## Matching a wanted density among crystals that contain oxygen

Using LDA in VASP, we calculate the density of 9 crystals that contain oxygen one by one until one reaches 10.28 g/cm³ within 0.20 g/cm³. Known mean atomic masses of the candidates:

\begin{tabular}{lr}
\hline
candidate & mean atomic mass (u) \\
\hline
TaAgO3 (R-3c) & 67.36 \\
Ga2O3 (R-3c) & 37.49 \\
CrO2 (fluorite) & 28.00 \\
HfO2 (Pca2\_1) & 70.16 \\
Al2O3 (P1) & 20.39 \\
TiZnO3 (R-3) & 32.25 \\
Ta2O5 (Pmmm) & 63.13 \\
YScO3 (P6\_3/mmc) & 36.37 \\
SrZrO3 (cubic perovskite) & 45.37 \\
\hline
\end{tabular}

For crystals that contain oxygen, earlier results link a higher mean atomic mass mostly to a higher density. The next candidate is chosen accordingly.

Starting with CrO2, we obtain a density of 5.71 g/cm³. This is too low, so next is a crystal with a higher mean atomic mass: Ta2O5, with 63.13 u. It gives 8.20 g/cm³. Too low. We move to a higher mean atomic mass and take HfO2 (70.16 u), which gives 10.97 g/cm³. A straight line through the last two results meets the target at a mean atomic mass of about 68.41 u, so we calculate TaAgO3, the nearest remaining at 67.36 u, and get 9.61 g/cm³. The search has ended without a match. The results so far and the search rule put the wanted mean atomic mass between 67.36 u and 70.16 u, but no untried candidate falls in that range. The closest result came from TaAgO3, with 9.61 g/cm³.